**Tuning the maximum zone-centre phonon frequency without LO shift of BN (P6_3/mmc) through the biaxial strain in the (0001) plane**

Using rev-vdW-DF2 in VASP, we search for the biaxial strain in the (0001) plane that gives BN (P6_3/mmc) a maximum zone-centre phonon frequency without LO shift of 1459.39 cm⁻¹, within 10.00 cm⁻¹. The choice is limited to -2, -1, 0, +1 and +2 %, because runs were possible only at these settings.

Starting at 0 % gives a value of 1345.73 cm⁻¹. This lies below the target. To find out which way to go, a second run is made at +2 %, and it gives 1238.90 cm⁻¹. From a straight line through the last two runs, the target should be reached near −2.1 %. The run at −2 %, the nearest available setting, gives 1459.06 cm⁻¹. This meets the target within the tolerance, which ended the search.